The task is to find, among 10 crystals that contain tin, a crystal whose formation energy is -1.49 eV/atom to within 0.08 eV/atom. Candidates are computed one by one with PBEsol in VASP.

The following table collects the mean nearest-neighbour distance of the candidates, as found in earlier calculations.

| candidate | mean nearest-neighbour distance (Å) |
|---|---|
| Ge5Sn (I-4m2) | 2.5016 |
| GeSnO4 (P-4m2) | 1.9262 |
| Ge2Sn (antifluorite) | 2.8882 |
| Pd2SiSn (Pmn2_1) | 2.5267 |
| Zn2SnO3 (I-4m2) | 2.0374 |
| ZnSnTe2 (R-3m) | 2.9288 |
| FePdSn2 (P6/mmm) | 2.6684 |
| Ba4HfTi2SnO12 (Amm2) | 2.1342 |
| TiSn2O6 (C222) | 1.8611 |
| CoCu2Sn (P4mm) | 2.5194 |

In earlier results for crystals that contain tin, candidates with a larger mean nearest-neighbour distance have mostly had a higher formation energy, which points the search in a useful direction. The first candidate is CoCu2Sn, with a formation energy of 0.13 eV/atom. Too high. The next candidate, GeSnO4, has a smaller mean nearest-neighbour distance (1.9262 Å) and gives -1.51 eV/atom. This is the crystal we were looking for, and the search ends here.